The task is to find, among 12 crystals that contain arsenic, a crystal with a band gap of 0.5 eV to within 0.1 eV. Each candidate is calculated in turn with LAK in VASP 6.6.1. The crystal structures used here had been relaxed beforehand with a different method, PBEsol.

The table below gives the known mean atomic mass of each candidate.

```
candidate	structure	mean atomic mass (u)
GaIn4As3P2	Imm2	82
Al3SbAs2	I-4m2	59
In6SbAsP4	Pm	84
Ga2AsP	Pmc2_1	61
Al4As3N	P-43m	43
TaAsP	Cm	96
In3Sb2As	I-4m2	110
BaPd2As2	P4/mmm	100
TaPb2AsO6	Amm2	77
AlGa2AsN4	P-42m	37
Al3AsP2	Cm	36
AlIn2SbAs2	P3m1	88
```

Earlier results for crystals that contain arsenic show that those with a higher mean atomic mass mostly have a smaller band gap, and this guided the choice of candidates.

For the first candidate, TaAsP, the calculation gives 0.0 eV. Since the result lies below the target, we turn to a crystal with a lower mean atomic mass, namely In6SbAsP4 (84 u), which yields 0.6 eV. That places it within the tolerance, and the search concludes after two runs.